**Tuning the minimum direct gap of Ga2O3 (C2/m) through the biaxial strain in the (001) plane**

The aim is to find the biaxial strain in the (001) plane at which Ga2O3 (C2/m) has a minimum direct gap of 2.71 eV, to within 0.01 eV. The runs use RPBE in SIESTA. The crystal structures were relaxed beforehand with PBEsol. Only a fixed set of settings can be run here: -2.4, -1.6, -0.8 and 0 %.

The first run, at 0 %, gives 2.44 eV. We started at the end of the range, and the result came out too low. That leaves settings on one side only. Next is -0.8 %, which gives 2.54 eV. The last two runs, joined by a straight line, point to about -2.16 %. So the next run is at -2.4 %, the nearest setting available, and it gives 2.71 eV. That matches 2.71 eV within the tolerance, so no more runs are needed.